# Selecting from single layers that contain iodine by band gap

Which of the 11 single layers that contain iodine reaches a band gap of 0.8 eV, within 0.1 eV, follows from calculations with LDA in CP2K 2026.2, run for one candidate at a time. Earlier calculations give the mean nearest-neighbour distance of each candidate, as the following table lists.

```
candidate,mean nearest-neighbour distance (Å)
CoNiAsI,2.3010
TiPbI3Cl3,2.5526
Cr2I2Br3Cl,2.4591
ZnHgI4,2.8417
MnI2,2.8397
BiSbI6,3.0151
CrI3,2.6786
Ge2Sn2P2IBr,2.5752
TiAsI,2.5904
YBiI6,2.9852
InI3,2.8994
```

Earlier results for single layers that contain iodine show that those with a larger mean nearest-neighbour distance mostly have a larger band gap. This guides the choice of candidates.

The search starts with MnI2, whose band gap comes out at 1.0 eV. Too high. A candidate with a smaller mean nearest-neighbour distance follows, namely TiAsI at 2.5904 Å, and yields 0.8 eV. The search ends here, after two runs, with this crystal as the answer.